HfGe3O8 (Cmmm): finding the biaxial strain in the (001) plane that gives a chosen minimum direct gap

Which biaxial strain in the (001) plane brings the minimum direct gap of HfGe3O8 (Cmmm) to 2.764 eV, within 0.020 eV? Calculations with r2SCAN, carried out in VASP, settle this. The available runs are limited to -3.6, -2.4, -1.2 and 0 %.

At 0 %, the calculation yields 2.637 eV.

The opening run sat at one end of the range of settings. Its value is too low. This leaves only the settings on one side. The search continues with -1.2 %, which yields 2.769 eV.

This meets the target of 2.764 eV within the tolerance. The search stops after two runs.